# Finding the biaxial strain in the (0001) plane that gives HgCdTe2 (P3m1) a target in-plane stress

We run VASP 6.6.1 with PBEsol at several values of the biaxial strain in the (0001) plane until the in-plane stress of HgCdTe2 (P3m1) lies within 0.200 GPa of -1.253 GPa. We restrict the calculations to the settings -2, -1, +1 and +2 %, since the setup admits no others.

We start at -1 % and obtain -0.765 GPa. The current value is too high. Since more stretching needs more tensile stress, the search moves to -2 %, which gives -1.545 GPa. Neither -2 % nor -1 % gives a result within the tolerance, although the target of -1.253 GPa lies between them and no setting exists in between. The closer of the two is -2 % with -1.545 GPa. Drawing a straight line between both results, we estimate -1.6 %.